At what biaxial strain in the (001) plane is the maximum zone-centre phonon frequency without LO shift of LaIrSi3 (I4mm) 402 cm⁻¹, to within 1 cm⁻¹? We find out with PBEsol calculations in the unnamed code. Runs are possible only at -3, -2, -1 and 0 %.

A run at −1 % opens the search with 389 cm⁻¹.

That is too low. One run does not show which way to go, so a second run follows at −3 %. It gives 402 cm⁻¹. With this result inside the tolerance, the search ends. It takes two runs in all.